Screening of crystals of the Cu3Au type for a target Fermi velocity

Among 8 crystals of the Cu3Au type, which one reaches a Fermi velocity of 1.87 ×10⁵ m/s within 0.06 ×10⁵ m/s? WC calculations in SIESTA test one candidate at a time. The geometries used here had been relaxed with PBEsol.

The mean atomic mass of the candidates, known in advance, is listed below.

```
candidate,mean atomic mass (u)
Mn3Ge,59.36
GaNi3,61.45
AlNi3,50.77
Ni3Pt,92.79
Ni3Si,51.04
CuAu3,163.61
Fe3Pt,90.65
TaCo3,89.44
```

Among crystals of the Cu3Au type, a higher mean atomic mass has mostly gone with a higher Fermi velocity in earlier results, and the search uses this as a guide.

First comes Ni3Pt. Its Fermi velocity is 2.61 ×10⁵ m/s. To lower the result, a crystal with a lower mean atomic mass is taken: TaCo3 (89.44 u). Its result is 2.62 ×10⁵ m/s. For TaCo3, the result moved the wrong way. The mean atomic mass is therefore not the only guide. Since the value lies above the target, GaNi3 is chosen next for its lower mean atomic mass of 61.45 u. It yields 2.27 ×10⁵ m/s. This is too high, so the next candidate has a lower mean atomic mass: Mn3Ge, at 59.36 u. It gives 1.88 ×10⁵ m/s. This crystal meets the target of 1.87 ×10⁵ m/s within the tolerance and is the one that was looked for.